The search concerns which of 16 crystals that contain oxygen has an effective hole mass of 3.28 mₑ to within 0.10 mₑ. Candidates are evaluated one by one using r2SCAN+D3(BJ) in VASP 6.6.1.

For each candidate, the band gap obtained in earlier calculations is summarised in the table below.

\begin{tabular}{lrr}
\hline
candidate & structure & band gap (eV) \\
\hline
LiLa4AuO8 & Cmmm & 2.08 \\
Al2Ge4O11 & P-1 & 2.89 \\
MgSn3O4 & P4mm & 1.16 \\
CsAgO & Cmcm & 1.62 \\
GeO2 & rutile & 2.36 \\
Ge3SnO8 & Cmmm & 2.01 \\
BiBrO & P4/nmm & 2.55 \\
ZnSn5O6 & Pm & 0.75 \\
Au2C2SN2O & Pm & 1.88 \\
LaAl2BiO6 & P4\_2/mcm & 3.41 \\
SO2 & P4\_12\_12 & 3.02 \\
BaP2H4O4 & Ccce & 5.53 \\
Cs2AgAuO2 & C2/m & 1.56 \\
MgSnO2 & Imma & 2.01 \\
Cu2Bi2SeSO2 & P4mm & 0.75 \\
As2O3 & Fd-3m & 4.54 \\
\hline
\end{tabular}

Earlier results for crystals that contain oxygen show that a larger band gap mostly goes with a larger effective hole mass, and this trend is used to guide the choice of candidates.

A value of 0.59 mₑ is obtained for Cs2AgAuO2, the first candidate. The value falls short of the target, so a candidate with a larger band gap is chosen. For As2O3 (4.54 eV), 3.22 mₑ is obtained. With this value, the target of 3.28 mₑ is reached, and this crystal was taken as the answer after two runs.